Looking among 10 crystals that contain antimony for a density of 3.27 g/cm³ within 0.07 g/cm³. Density is calculated for one candidate at a time, with r2SCAN+D3(BJ)-ATM+SOC in the unnamed plane-wave code. Known mean atomic mass of the candidates:

```
candidate           mean atomic mass (u)
BiSbSe2S (P2/m)                      104
In4SbAsP2 (R3m)                       90
Sb2Se2S (R-3m)                        87
Al2GaSb3 (P3m1)                       81
AlSb (zinc blende)                    74
GaSb (zinc blende)                    96
InSb (zinc blende)                   118
Al4SbAsP2 (R3m)                       46
Sb4Te3Se3 (C2/m)                     111
AlSb (wurtzite)                       74
```

Earlier results for crystals that contain antimony show that those with a higher mean atomic mass mostly have a higher density. This guides the choice. Beginning with Sb2Se2S, the result is 5.48 g/cm³. To bring the result down, AlSb (zinc blende) was tried, having a lower mean atomic mass of 74 u. It gives 4.24 g/cm³. This is too high, so a crystal with a lower mean atomic mass is taken next: Al4SbAsP2, whose mean atomic mass is 46 u. It gives 3.32 g/cm³. That meets the target. The search ends with this crystal after three runs.